Among 15 crystals of three elements, we look for a maximum atomic spin moment of 4.37 μB with a tolerance of 0.20 μB. The maximum atomic spin moment of each candidate is calculated with PBE+U in VASP, one at a time. From earlier calculations, the volume per atom of every candidate is already known:

| candidate | structure | volume per atom (Å³) |
|---|---|---|
| RbFe11O17 | R3m | 13.11 |
| Gd3Tl10Fe | Pmmm | 27.85 |
| BeNi2O4 | spinel | 8.80 |
| FeCo2O4 | Imma | 10.31 |
| Rb3MnF7 | P4/mbm | 18.37 |
| CrGa2O5 | Cmcm | 11.27 |
| LuNiO3 | Pnma | 10.51 |
| GdOsB4 | Pbam | 10.45 |
| MnTeO3 | Pnma | 13.47 |
| YMnF6 | P4_2/mcm | 12.43 |
| Eu6Zn23Si | Fm-3m | 19.56 |
| MnI2O6 | P2_1 | 16.59 |
| Gd3CoAu5 | R-3 | 21.55 |
| Y2V2O7 | Fd-3m | 11.74 |
| NaCoF3 | Pnma | 12.20 |

Earlier results for crystals of three elements show that those with a larger volume per atom mostly have a larger maximum atomic spin moment. This rule guides the choice of the next candidate.

The first candidate is Y2V2O7. Its maximum atomic spin moment comes out as 1.04 μB. This is too low, so the next candidate should have a larger volume per atom. We take Eu6Zn23Si, whose volume per atom is 19.56 Å³. It gives 6.73 μB. From the last two results, a straight line points to a volume per atom near 16.32 Å³. MnI2O6 is nearest among those left, with 16.59 Å³, and gives 4.61 μB. Too high. Following the rule of thumb, we pick MnTeO3, with a smaller volume per atom of 13.47 Å³. The result is 4.62 μB. The result for MnTeO3 moved away from the target, against the rule of thumb. So the volume per atom does not decide everything. The search continues. To lower the result, we choose a smaller volume per atom. The candidate RbFe11O17 (13.11 Å³) gives 4.29 μB. The value is within the tolerance. This crystal is therefore the one sought, and the search ends after five runs.